Question: at which biaxial strain in the (001) plane does the volume per atom of In2BiF (P4/nmm) reach 23.7 Å³, within 0.1 Å³? Calculations with LDA in SIESTA are used to answer it. Only the following settings can be checked: -2.4, -1.6, -0.8 and 0 %.

At 0 %, the starting point, the result is 24.6 Å³. Current result: too high. It is known that stretching a crystal usually gives it more volume. That points to -1.6 %, which gives 24.0 Å³.

A straight line through the last two runs reaches the target at about -2.40 %. The nearest available setting is -2.4 %, which gives 23.7 Å³. That is within tolerance of the target, so the search stops here.